Using PBE0 in VASP, I search for the biaxial strain in the (100) plane that gives Zr2TiGeO8 (Cm) a band gap of 5.459 eV, with a tolerance of 0.010 eV. For the structures, I used the result of a relaxation with r2SCAN done before these runs. In this workflow I am limited to the settings 0, +1, +2 and +3 %.

My first run is at +3 % and gives 5.324 eV. Run one was made at the extreme setting and fell short of the target. With the remaining settings all on one side, +1 % came next. Its result was 5.433 eV.

Still short of the target, I go further in the same direction, to 0 %, which gives 5.490 eV. This search found no setting within the tolerance. The target, 5.459 eV, lies between the results of the neighbours 0 % and +1 %. I keep +1 % as the closest, with 5.433 eV, and a linear estimate between the two gives about +0.5 %.